We look for the biaxial strain in the (001) plane at which ZnCd2Hg3Te3S3 (Cm) has an in-plane stress of 0.53 GPa, within 0.10 GPa. The runs use LDA in CP2K. The set of settings for which results can be obtained is limited to -1, -0.5, +0.5 and +1 %.

The search begins at -1 %, where the value is -0.97 GPa. The current result is too low. It is known that more stretching needs more tensile stress. The search therefore moves to +0.5 %, which yields 0.47 GPa. This meets the target 0.53 GPa within the tolerance. The search ends, having taken two runs.